# Target work function in films with (010) faces that contain phosphorus

The work function of 12 films with (010) faces that contain phosphorus is calculated one by one with PBEsol (unnamed code) until one reaches 4.68 eV within 0.05 eV. Candidates with their mean nearest-neighbour distance, as calculated before:

| candidate | crystal structure | film | mean nearest-neighbour distance (Å) |
|---|---|---|---|
| MnCoP(010) | Pnma | 6.8 Å | 2.218 |
| Pd2PtP(010) | – | 7 Å, Pt at the surface | 2.242 |
| Nb2AsP(010) | Imm2 | 11.9 Å | 2.514 |
| Pd3P(010) | – | 7 Å, Pd at the surface | 2.283 |
| Fe2Sb3P(010) | – | 13 Å, P at the surface | 2.384 |
| Hf3P2(010) | Pnma | 7.1 Å | 2.575 |
| WP2(010) | C2/m | 7.9 Å | 2.377 |
| ZnP2(010) | Pna2_1 | 10.2 Å | 2.225 |
| TaWMoP3(010) | Amm2 | 4.9 Å | 2.442 |
| La5As4P(010) | Immm | 9.1 Å | 2.986 |
| Nb4As3P(010) | Cm | 3.4 Å | 2.465 |
| RuPSe(010) | P2_1/c | 11.8 Å | 2.329 |

For films with (010) faces that contain phosphorus, earlier results give a trend: where the mean nearest-neighbour distance is larger, the work function is mostly smaller. The choice of candidates follows this. The first candidate, Pd3P(010), gives 4.81 eV. Above target. The next candidate, RuPSe(010), has a larger mean nearest-neighbour distance of 2.329 Å and returns 4.77 eV. Above target, so larger mean nearest-neighbour distance next: Fe2Sb3P(010), mean nearest-neighbour distance 2.384 Å, gives 4.68 eV. This is the crystal sought. Search closed.